### The shear strain between [001] and [110] at which Li2O (antifluorite) reaches the wanted band gap

I looked for the shear strain between [001] and [110] at which Li2O (antifluorite) has a band gap of 4.819 eV, within 0.005 eV. The runs used PBEsol in the unnamed plane-wave code. The calculations can only be done at 0, +2.25, +4.5 and +6.75 %, so those are the values to pick from.

The starting point was 0 %, which gave 4.880 eV. My first run was at an end of the range. The value came out too high. That leaves settings on one side only, so I moved to +2.25 %. It gives 4.849 eV. From the last two runs, a linear estimate gives roughly +4.4 %. So I ran +4.5 %, the nearest setting. That gave 4.816 eV. This lies within the tolerance of the target. The search took three runs.